Which of 12 mercury-doped crystals has a substitution energy of 3.827 eV, within 0.100 eV? To answer this, the substitution energy is computed with LDA, using VASP, for one candidate at a time. The table below lists the distance to the site's neighbours of each candidate, taken from earlier calculations.

```
candidate   crystal structure                      defect  mean distance to neighbours (Å)
ZnCdTe2                 P-4m2  Hg-doped, cell of 32 atoms                            2.790
RbLiO                P6_3/mmc  Hg-doped, cell of 24 atoms                            2.308
AlGaIn2As4                R3m  Hg-doped, cell of 32 atoms                            2.579
Sc3InN4                  Cmmm  Hg-doped, cell of 32 atoms                            2.371
GaIn2N3                  P3m1  Hg-doped, cell of 36 atoms                            2.292
Sc3AlInN5                 R3m  Hg-doped, cell of 40 atoms                            2.301
Ga3InSb4                  R3m  Hg-doped, cell of 32 atoms                            2.719
LiAgCl2              I4_1/amd  Hg-doped, cell of 32 atoms                            2.833
Al5GaPN5                 P3m1  Hg-doped, cell of 36 atoms                            2.244
CdTe              zinc blende  Hg-doped, cell of 32 atoms                            2.793
TiNbAl2Ru4             P4/mmm  Hg-doped, cell of 32 atoms                            2.695
CuAuO                    Cmme  Hg-doped, cell of 24 atoms                            2.482
```

Earlier results for mercury-doped crystals show that those with a larger distance to the site's neighbours mostly have a lower substitution energy. This guides the choice of candidates. The first calculation is made for Hg-doped Ga3InSb4 and yields 0.612 eV. The result lies below the target, so the search turns to Hg-doped RbLiO, whose distance to the site's neighbours of 2.308 Å is smaller. Its calculated value is 3.685 eV. From the last two results, a linear estimate puts the target at a distance to the site's neighbours of about 2.289 Å. The best match among the remaining candidates is Hg-doped GaIn2N3, with 2.292 Å. It gives 3.785 eV. That result is within the tolerance, so this is the crystal that was sought.